Which biaxial strain in the (010) plane brings the strain normal to the plane of SrRuO3 (Imma) to its target value

For SrRuO3 (Imma) we set out to find the biaxial strain in the (010) plane at which its strain normal to the plane reaches 1.7 %, within 0.2 %, by calculation with PBEsol in VASP 6.6.1. The calculations could only be carried out at -2, -1, +1 and +2 %, so the answer has to be read from these settings.

Our starting point was +1 %, where the calculation gave -0.7 %.

Since a crystal that is stretched in a plane usually gets thinner across it, and the value found so far was too low, the search shifted to -1 %, where the result was 0.7 %.

A straight line through the last two runs reaches the target at about -2.4 %. The nearest available setting is -2 %, and the run there gave 1.6 %.

Since this is within the tolerance, the search was complete.